## How I picked one of the crystals that contain tellurium for its formation energy

Which of 10 crystals that contain tellurium has a formation energy of -0.283 eV/atom, within 0.010 eV/atom? I worked through them one at a time with PET-OMat-S+D3(BJ) calculations in UPET.

The table below lists the mean nearest-neighbour distance of every candidate, as known from earlier calculations.

<table>
<tr><th>candidate</th><th>mean nearest-neighbour distance (Å)</th></tr>
<tr><td>BiSbTeSeS (Cm)</td><td>2.8089</td></tr>
<tr><td>InBi2SbTe3Se3 (Cm)</td><td>2.8713</td></tr>
<tr><td>BiSbTe2Se (Cm)</td><td>2.9741</td></tr>
<tr><td>Ga2In2TeSe3 (P3m1)</td><td>2.6098</td></tr>
<tr><td>InBi2SbTe6 (Cm)</td><td>3.0190</td></tr>
<tr><td>Sb6Te8S (C2/m)</td><td>2.9870</td></tr>
<tr><td>W3MoTe2Se6 (Pm)</td><td>2.5640</td></tr>
<tr><td>CdHg4Te5 (I-4m2)</td><td>2.8338</td></tr>
<tr><td>Ga2TeS (P-6m2)</td><td>2.4761</td></tr>
<tr><td>Mg5TeSeS3 (Imm2)</td><td>2.5035</td></tr>
</table>

For crystals that contain tellurium, earlier results show that those with a larger mean nearest-neighbour distance mostly have a higher formation energy, so I used that to guide the choice.

The first run, on Ga2TeS, gives -0.450 eV/atom.

To bring the value up, W3MoTe2Se6 is chosen for its larger mean nearest-neighbour distance (2.5640 Å). Result: -0.457 eV/atom.

That result for W3MoTe2Se6 goes against the trend, so the mean nearest-neighbour distance alone doesn't decide it. I continued from this point. To bring the value up, Ga2In2TeSe3 is chosen for its larger mean nearest-neighbour distance (2.6098 Å). Result: -0.415 eV/atom.

A straight line through the last two results puts the target at a mean nearest-neighbour distance of about 2.7537 Å. Of the candidates left, BiSbTeSeS comes nearest with 2.8089 Å, and it gives -0.277 eV/atom.

So BiSbTeSeS, at -0.277 eV/atom, meets the target of -0.283 eV/atom after four runs.